We seek the pressure that brings the lattice parameter c of Ni2BrN (P3m1) to 5.758 Å, within 0.030 Å, using PET-MAD-S 1.6 calculations in UPET 0.3.1. Runs can be made only at 0, 5, 10, 15 and 20 GPa.

First run, at 0 GPa: 6.346 Å. Result so far: too high. Known relation: pressure usually shortens the lattice parameters. Next setting accordingly: 10 GPa. Value: 5.937 Å.

The last two runs, joined by a straight line, put the target near 14.4 GPa. Run at 15 GPa, the closest available: 5.842 Å. A straight line through the last two runs reaches the target at about 19.4 GPa. The nearest available setting is 20 GPa, which gives 5.772 Å. That meets the target of 5.758 Å within the tolerance, so no further run is needed.

Summary of runs in the sequence carried out:

```
pressure (GPa)  c (Å)
0               6.346
10              5.937
15              5.842
20              5.772
```